### How the biaxial strain in the (001) plane must be set to reach the wanted density in Al6Co2RhRu3 (Cm)

Which biaxial strain in the (001) plane gives Al6Co2RhRu3 (Cm) a density of 7.70 g/cm³, within 0.02 g/cm³? Runs with PET-OMat-S in UPET 0.3.1 settle this. The runs are restricted to -3.6, -2.4, -1.2 and 0 %, and no other settings are available.

The first run, at 0 %, gives 7.33 g/cm³.

At present the value is too low. It is known that stretching a crystal usually lowers its density, so the search moves to −2.4 %. This gives 7.58 g/cm³.

A straight line through the last two runs reaches the target at about −3.6 %. The nearest available setting is −3.6 %, which gives 7.71 g/cm³.

The result agrees with the target of 7.70 g/cm³ within the tolerance, so no further runs are needed.

All the runs mentioned so far are given in the table below, in the order of calculation.

```
strain (%)  density (g/cm³)
0                      7.33
−2.4                   7.58
−3.6                   7.71
```